Tuning the band gap of Mg2ZnCdO4 (P4mm) by strain along [110] under uniaxial stress

We determine the strain along [110] under uniaxial stress for which the band gap of Mg2ZnCdO4 (P4mm) equals 2.81 eV within 0.01 eV, and we do so by running PBE0@PBE calculations in GPAW. The crystal structures come from an earlier relaxation with PBEsol. Only the settings -0.8, 0, +0.8 and +1.6 % are open to us for calculations.

The first run, at 0 %, gives 2.78 eV. This is too low, and one run does not show which way to move, so we make a second run at -0.8 %. It gives 2.73 eV. A straight line through the last two runs reaches the target at about +0.48 %. The nearest available setting is +0.8 %, which gives 2.82 eV. This meets the target of 2.81 eV within the tolerance, and the search finishes after three runs.